The target is an ionisation energy of 4.55 eV, within 0.08 eV. There are 15 sheets that contain tin to choose from. Candidates are calculated one by one, using rev-vdW-DF2 in Quantum ESPRESSO 7.5. Each candidate's mean nearest-neighbour distance comes from an earlier calculation. The table gathers these values.

```
candidate           form  mean nearest-neighbour distance (Å)
SnSe            3 layers                               2.7581
SnBiSbTe4       2 layers                               3.0942
GeSnSe2S2   single layer                               2.5365
Sn2TeSe         2 layers                               2.8321
PtSn3Se8        2 layers                               2.6212
GeSnBi4Te8  single layer                               3.0566
BaSn2PbF8       2 layers                               2.2784
SnTe            2 layers                               2.9571
PtSn2S6     single layer                               2.4759
BaSnF4      single layer                               2.3420
Sn2AsBr         2 layers                               2.7796
GeSnSeS         2 layers                               2.5542
PtSnS4      single layer                               2.4351
GeSn2Se6    single layer                               2.6221
ZrSnF6      single layer                               2.0753
```

Among sheets that contain tin, a larger mean nearest-neighbour distance mostly goes with a lower ionisation energy. Earlier results show this. We use it to pick the next candidate.

First comes ZrSnF6. Its result is 7.13 eV.

The value is too high. The next crystal, SnTe, has a larger mean nearest-neighbour distance: 2.9571 Å. It gives 4.53 eV.

The value lies within the tolerance. The crystal we wanted has been found.